A scan over the pressure to reach a wanted band gap for BaO (rock salt)

For BaO (rock salt), we look for the pressure at which the band gap comes to 1.754 eV within 0.010 eV. All runs use PBEsol and are done in VASP 6.6.1. Runs can be done at 0, 1.5, 3 and 6 GPa, but not at any setting in between or beyond.

The first run, at 0 GPa, gives 1.832 eV. The first run used the setting at one end of the range, and its value came out too high. That leaves only settings on one side, so the next run uses 3 GPa. It gives 1.689 eV. From a straight line through the two latest results, the target should be reached at about 1.6 GPa. Running at 1.5 GPa, the nearest option, gives 1.760 eV. That is close enough to the target of 1.754 eV, so the search ends after three runs.